Which of 10 crystals of space group R3m that contain bromine has a band gap of 0.421 eV, within 0.060 eV? Candidates are calculated one at a time with LDA in FLEUR MaX-R8.1. Structure relaxation was done separately, with PBE+D3(BJ). The following table gives the mean atomic mass of every candidate, known in advance.

| candidate | mean atomic mass (u) |
|---|---|
| In2BrN | 81 |
| CaMgPBr | 44 |
| MgZnBrN | 46 |
| Zr2BrN2Cl | 54 |
| Hg2AsBr | 139 |
| Cd2AsBr | 95 |
| AlAuBrN | 79 |
| ZnCdAsBr | 83 |
| Mg2AsBr | 51 |
| MoAsBr | 84 |

For crystals of space group R3m that contain bromine, the band gap is mostly smaller where the mean atomic mass is higher, according to earlier results. The next candidate is chosen on this basis.

Zr2BrN2Cl comes first and gives 1.537 eV. Since the value is too high, the next candidate is Cd2AsBr, whose mean atomic mass is higher (95 u). Result: 0.000 eV. From a straight line through the last two runs, the target lies near a mean atomic mass of 84 u. MoAsBr (84 u) is nearest among the rest and gives 0.386 eV. The search stops here, since this crystal matches 0.421 eV.